This section searches 16 films that contain aluminium for a minimum direct gap of 1.953 eV, with a tolerance of 0.070 eV. Each candidate is calculated in turn with PBE using GPAW. The mean nearest-neighbour distance of the candidates, as obtained in earlier calculations, is summarised in the following table.

| candidate | crystal structure | film | mean nearest-neighbour distance (Å) |
|---|---|---|---|
| AlGa5As6(010) | Cm | 6.1 Å | 2.484 |
| AlN(10-10) | wurtzite | 13.6 Å | 1.864 |
| Al2In2BP5(010) | Cm | 3.8 Å | 2.189 |
| AlGa2AsP2(11-20) | P3m1 | 7.8 Å | 2.386 |
| Al2InP2N(11-20) | P3m1 | 3.7 Å | 2.127 |
| CaLaAlO4(100) | I4mm | 5.6 Å | 2.026 |
| AlGa3Bi2As2(010) | Cm | 10.8 Å | 2.558 |
| AlGaSbAs(11-20) | P3m1 | 8.5 Å | 2.519 |
| AlGa2SbAs2(11-20) | P3m1 | 10.4 Å | 2.511 |
| Al3As2P(11-20) | P3m1 | 9.9 Å | 2.411 |
| AlIn2P3(11-20) | P3m1 | 4.1 Å | 2.413 |
| AlP(0001) | R-3m | 6.6 Å | 2.256 |
| Al3AsP2(100) | I-4m2 | 3.9 Å | 2.329 |
| AlB2N3(010) | Cm | 7.9 Å | 1.532 |
| AlInAsP(11-20) | R3m | 4.1 Å | 2.410 |
| Al2GaAsP2(010) | Imm2 | 17.6 Å | 2.392 |

Among films that contain aluminium, a larger mean nearest-neighbour distance mostly goes with a smaller value of minimum direct gap, according to earlier results. The search makes use of this.

The search starts with AlGa3Bi2As2(010), whose minimum direct gap comes out as 0.444 eV. This result is too low, so the next candidate has a smaller mean nearest-neighbour distance: CaLaAlO4(100), with 2.026 Å. It gives 2.056 eV. A linear estimate from the last two results puts the target near a mean nearest-neighbour distance of 2.060 Å. The nearest remaining candidate is Al2InP2N(11-20) (2.127 Å), which yields 2.183 eV. Against the rule of thumb, the result for Al2InP2N(11-20) lies further from the target. The mean nearest-neighbour distance alone does not determine the outcome, so the search proceeds. Because the result is too high, Al2In2BP5(010) is calculated next. Its mean nearest-neighbour distance of 2.189 Å is larger, and it yields 1.886 eV. With this result the search for a crystal matching 1.953 eV is complete.